# Which biaxial strain in the (100) plane gives SrSnO3 (I4/mcm) the mean nearest-neighbour distance we want?

For SrSnO3 (I4/mcm), which biaxial strain in the (100) plane gives a mean nearest-neighbour distance of 2.1704 Å, within 0.0030 Å? I find out by running PBEsol calculations in VASP 6.6.1. Keep in mind that the calculations cover just -3, -1.5, 0, +1.5 and +3 %. Values in between were not computed.

My first run, at 0 %, gives 2.1621 Å. The current result is too low. I use the fact that stretching a crystal usually moves its atoms apart to choose the side, and run +1.5 %. The result is 2.1720 Å.

That is close enough to 2.1704 Å, and the search ends. If I interpolate between the runs, I expect exactly 2.1704 Å at about +1.26 %.